Screening crystals of four elements by formation energy

The task is to find, among 12 crystals of four elements, one with a formation energy of −0.958 eV/atom within 0.070 eV/atom. Candidates are calculated one after another using r2SCAN in VASP. Earlier calculations give the mean nearest-neighbour distance of each candidate, as listed in the table below.

| candidate | structure | mean nearest-neighbour distance (Å) |
|---|---|---|
| ZnBeSn2As4 | I-4 | 2.392 |
| BaSrPb2O6 | Imm2 | 2.254 |
| HfVCN | R3m | 2.152 |
| Sn2Te2SeS | Pm | 2.755 |
| ScV2GaO8 | P-1 | 1.812 |
| Ta2Nb2CrN5 | P-6m2 | 2.186 |
| GaAg2BiO4 | P-3m1 | 2.110 |
| In4SbAsP2 | P-4m2 | 2.621 |
| NiPtIr2Si4 | Pm | 2.377 |
| Zr4SeC2S | P-6m2 | 2.437 |
| ScInB2S6 | R-3 | 1.970 |
| ZrTa2WSi4 | Pmm2 | 2.610 |

Among crystals of four elements, a larger mean nearest-neighbour distance has mostly gone with a higher formation energy in earlier results. This helps us decide which candidate to try. First, In4SbAsP2 is calculated, giving a formation energy of −0.308 eV/atom. The result is above the target, so we move to a crystal with a smaller mean nearest-neighbour distance. We choose ZnBeSn2As4 (2.392 Å), which gives −0.257 eV/atom. This result for ZnBeSn2As4 goes against the rule of thumb, moving away from the target. The mean nearest-neighbour distance is evidently not the only factor, so the search goes on. To bring the value down, we pick a crystal with a smaller mean nearest-neighbour distance: GaAg2BiO4, at 2.110 Å. This gives −0.963 eV/atom. The target of −0.958 eV/atom is met within the tolerance, so this is the crystal we wanted.